Using PBE in CP2K, the formation energy is calculated candidate by candidate until one of the 11 crystals that contain osmium comes within 0.04 eV/atom of −0.33 eV/atom.

Already available for all candidates is the mean atomic mass, given in this table.

```
candidate	structure	mean atomic mass (u)
AlOs2Mo	Heusler	126
V6OsGe	Pm-3	71
CaOsSO2	P4/mmm	59
ScOs2	P6_3/mmc	142
ZrOs	CsCl type	141
Ba2CaOsO6	Fm-3m	60
Li2PtOsO6	R-3	50
OsWP4	Cm	83
Ca2OsH6	Fm-3m	31
OsB2	P6_3/mmc	71
TaOsAs2O8	I-4	54
```

Among crystals that contain osmium, a higher mean atomic mass has mostly gone with a higher formation energy in earlier results, and the search uses this as a guide. First in line is Ba2CaOsO6, with a formation energy of −2.32 eV/atom. The result falls short of the target. Moving to a higher mean atomic mass, the next candidate is ScOs2 (142 u), which gives −0.37 eV/atom. Here the search is complete. This is the crystal that matches −0.33 eV/atom.